This search goes through 12 crystals of space group P3m1 until one reaches a longitudinal speed of sound of 5.01 km/s within 0.10 km/s. Calculations use PET-OMat-S in UPET 0.3.1, one candidate at a time.

The mean atomic mass of each candidate is already known:

| candidate | mean atomic mass (u) |
|---|---|
| Si5Pb | 58 |
| AlInAsP | 62 |
| ZrTaC | 95 |
| MnCoNi2 | 58 |
| Ta2W3MoN6 | 91 |
| Zn6Te3Se2S | 80 |
| CoNiSn | 79 |
| HfNb2CN2 | 67 |
| ScAgS2 | 54 |
| Cd3Hg3TeS5 | 102 |
| Sc3Ga5N8 | 37 |
| MgSiN2 | 20 |

For crystals of space group P3m1, earlier results link a higher mean atomic mass to a lower longitudinal speed of sound in most cases. This trend guides which candidate is tried next. The search begins with Si5Pb, whose longitudinal speed of sound is 5.26 km/s. Above the target, so the search turns to a higher mean atomic mass. AlInAsP, at 62 u, yields 5.05 km/s. This is within tolerance: AlInAsP gives 5.05 km/s for a target of 5.01 km/s, after two runs.